Finding the biaxial strain in the (111) plane that gives RuGe (P2_13) a chosen mean nearest-neighbour distance

The biaxial strain in the (111) plane is varied for RuGe (P2_13). The aim is a mean nearest-neighbour distance of 2.475 Å, with a tolerance of 0.001 Å. VASP computes each run with PBE. We can run the calculation at -2, -1, 0, +1 and +2 %, and at no other setting.

A run at -2 % comes first. It returns 2.457 Å. The value so far is too low. We know that stretching a crystal usually moves its atoms apart. The next setting is therefore -1 %. It gives 2.465 Å. Draw a straight line through the last two points. It meets the target near +0.3 %. At 0 %, the closest setting, we get 2.470 Å. From the last two runs, a straight line gives about +1.0 %. We take +1 %, the nearest setting. It returns 2.475 Å. This is within the tolerance. The search ends.